The question was at which strain along [0001] under uniaxial stress the mean nearest-neighbour distance of LiVO2 (R-3m) comes to 1.9955 Å, within 0.0005 Å. We answered it with PET-OMAD-S calculations in UPET. The calculations are limited to -3, -2, -1 and 0 %.

The initial run at 0 % resulted in 2.0052 Å. So far the result is too high. It is known that stretching a crystal usually moves its atoms apart. The search therefore moves to -2 %. There the value is 1.9983 Å. A linear estimate from the last two runs places the target near -2.8 %. We used the nearest available setting, -3 %, and obtained 1.9955 Å. This lies within the tolerance of the target value. No further runs are needed.